This memo tracks a search through 9 crystals that contain lithium for a maximum zone-centre phonon frequency without LO shift of 643 cm⁻¹, within 20 cm⁻¹. Each candidate is run separately with SevenNet-l3i5 in SevenNet. The volume per atom for each candidate is already known from earlier calculations:

| candidate | volume per atom (Å³) |
|---|---|
| Li2LuInO4 (I-4m2) | 11.6 |
| LiZnB2 (P-6m2) | 10.3 |
| Li2NbVS6 (R-3) | 17.8 |
| LiAlNi4Se8 (F-43m) | 19.5 |
| Li2BiAsF12 (P-1) | 13.9 |
| LiScZr2O6 (I-42m) | 12.9 |
| Li2MnN2 (P-3m1) | 8.5 |
| LiAl2AgO4 (P-6m2) | 10.7 |
| LiTi2SbS6 (R3) | 20.1 |

Within crystals that contain lithium, the maximum zone-centre phonon frequency without LO shift is mostly lower when the volume per atom is larger, based on earlier results. We lean on that here.

Our first run is on LiScZr2O6, which gives 813 cm⁻¹.

Too high. Next is Li2BiAsF12, whose volume per atom is larger at 13.9 Å³, and it gives 653 cm⁻¹.

This crystal fits the requirement, which wraps up the search after two runs.